## Matching a wanted density of states near the Fermi level within a set of crystals that contain indium

This brief records a search among 11 crystals that contain indium for a density of states near the Fermi level of 0.187 states/eV per atom (tolerance 0.020 states/eV per atom). Each candidate is calculated in turn with VASP 6.6.1 at the PBE level.

Values of the mean nearest-neighbour distance, known from earlier calculations, are listed for all candidates below.

| candidate | structure | mean nearest-neighbour distance (Å) |
|---|---|---|
| In2CoSn | P3m1 | 2.81 |
| Li4In2SnPb | R-3m | 2.96 |
| Al2InBAs4 | P3m1 | 2.37 |
| InNiCuPd | F-43m | 2.68 |
| GaIn2As2N | Imm2 | 2.29 |
| In3Ni2 | P-3m1 | 2.66 |
| In3Sb2N | Immm | 2.59 |
| Ga2In2Sb3P | R3m | 2.67 |
| InPt5P | P4/mmm | 2.56 |
| GaIn2S3 | Immm | 2.74 |
| GaInSbN | Pmm2 | 2.24 |

Among crystals that contain indium, a larger mean nearest-neighbour distance has in earlier results mostly gone together with a higher density of states near the Fermi level. The search makes use of this tendency.

1. Calculation begins with Al2InBAs4, which gives 0.057 states/eV per atom.
2. Since the value falls short of the target, the next candidate has a larger mean nearest-neighbour distance. This is InPt5P (2.56 Å), which yields 0.194 states/eV per atom.

This is the crystal that was sought, and the search ends here.